Which of 10 crystals of three elements reaches a minimum direct gap of 1.7 eV? A deviation of up to 0.1 eV is accepted. The candidates are calculated one after the other, using LDA in SIESTA. Each crystal structure was first relaxed with r2SCAN+rVV10. The present values were calculated afterwards. The following table gives each candidate with its mean atomic mass, known beforehand.

```
candidate,mean atomic mass (u)
Ge3SnO6 (R3),43.3
MgSnO2 (P4/nmm),43.8
Sn8TeS7 (Cm),81.4
Hg2MoO4 (C2/c),80.2
AlBN2 (P-3m1),16.5
GaBN2 (Pmma),27.1
W4Te7Se (Pm),142.3
Y2Ge2Te5 (P-3m1),106.8
Mo4TeS7 (R3m),61.3
Al3B4N7 (Cm),15.9
```

Guide for the search: earlier results for crystals of three elements. In these, the minimum direct gap is mostly smaller where the mean atomic mass is higher. Run 1: GaBN2. Result: 2.5 eV. The last result is too high. A crystal with a higher mean atomic mass is next. This is Mo4TeS7, with a mean atomic mass of 61.3 u. It gives 1.5 eV. A straight line through the last two results puts the target at a mean atomic mass of about 54.5 u. Among those left, MgSnO2 comes nearest, at 43.8 u. It gives 1.7 eV. This crystal is the one sought. The search ends after three runs.